**MgZnCd2S4 (P3m1) and strain along [11-20] under uniaxial stress: a step-by-step search for a wanted mean nearest-neighbour distance**

Our question is at what strain along [11-20] under uniaxial stress the mean nearest-neighbour distance of MgZnCd2S4 (P3m1) reaches 2.409 Å, allowing a tolerance of 0.001 Å. To answer it, we run calculations with PBEsol in VASP. Only -3.6, -2.4, -1.2 and 0 % are available as settings for the runs, and any answer must be chosen from among them.

At 0 %, the starting point of the search, the result is 2.420 Å. Because the current value is too high, we need to push it the other way. Here a basic physical fact helps: stretching a crystal usually moves its atoms apart. Following it, we choose −1.2 % and obtain 2.417 Å.

A straight line through the last two runs reaches the target at about −4.4 %. The nearest setting available is −3.6 %, and it gives 2.410 Å. That result is close enough to the target, 2.409 Å, and the search ends after three runs.